Tuning the minimum direct gap of BN (P6_3/mmc) by biaxial strain in the (0001) plane

At which biaxial strain in the (0001) plane does the minimum direct gap of BN (P6_3/mmc) come to 5.09 eV, within 0.01 eV? We answer this with HSE06@PBE calculations in GPAW. A relaxation with rev-vdW-DF2 precedes these calculations and fixes the structures. Runs are available at -3, -2, -1 and 0 % and at no other setting.

The search begins at 0 %, which gives 4.84 eV. Because the first run sits at an extreme setting and falls short of the target, every remaining candidate lies on one side of it. The next run uses −2 % and yields 5.00 eV.

A straight line through the two latest points meets the target near −3.1 %. At −3 %, the closest available setting, we obtain 5.09 eV. This is within the tolerance, so the search ends.

All runs described so far appear below, listed in the order of execution.

| strain (%) | minimum direct gap (eV) |
|---|---|
| 0 | 4.84 |
| −2 | 5.00 |
| −3 | 5.09 |